# Target work function among films with (001) faces

The search covers 17 films with (001) faces, with a target work function of 4.1 eV and a tolerance of 0.1 eV. The work function of one candidate at a time is calculated with PBEsol in GPAW.

Values of mean nearest-neighbour distance for all candidates are available from previous calculations:

```
candidate,crystal structure,film,mean nearest-neighbour distance (Å)
Ge3Sn4(001),C2/m,6.1 Å,2.7936
YScAs2(001),–,"12 Å, Sc at the surface",2.7379
PbBi(001),–,"13 Å, Pb at the surface",3.1243
Al2Ru(001),Fddd,11.0 Å,2.5587
Ni3Ru2(001),–,"9 Å, Ru at the surface",2.4487
Ti3V2C5(001),–,"11 Å, V at the surface",2.0348
SrPbP(001),–,"9 Å, Pb at the surface",2.6858
TiMoSi4(001),P2/c,5.9 Å,2.4558
Al3B2N5(001),–,"10 Å, B at the surface",1.7862
CoNi2PtSi4(001),P2_1/m,7.7 Å,2.3064
PtP2(001),Pa-3,8.6 Å,2.2396
MoP4(001),C2/c,10.8 Å,2.2246
AlInCu3(001),–,"8 Å, In at the surface",2.4533
Pt2SiGe(001),P2_1/c,7.3 Å,2.3966
TiAl(001),C2/m,8.6 Å,2.7220
CrB(001),Cmcm,7.2 Å,1.9350
CoF2(001),rutile,6.4 Å,1.9187
```

Among films with (001) faces, those with a larger mean nearest-neighbour distance have mostly had a smaller work function in earlier results, and the search uses this as a guide.

First, Ni3Ru2(001) is calculated. Its work function is 5.3 eV.

With the result too high, the search turns to a larger mean nearest-neighbour distance. PbBi(001), with 3.1243 Å, gives 3.9 eV.

Since the value falls short of the target, a crystal with a smaller mean nearest-neighbour distance is chosen next. This is Ge3Sn4(001), at 2.7936 Å, which gives 4.1 eV.

This matches the target within the tolerance, so this crystal is the one sought.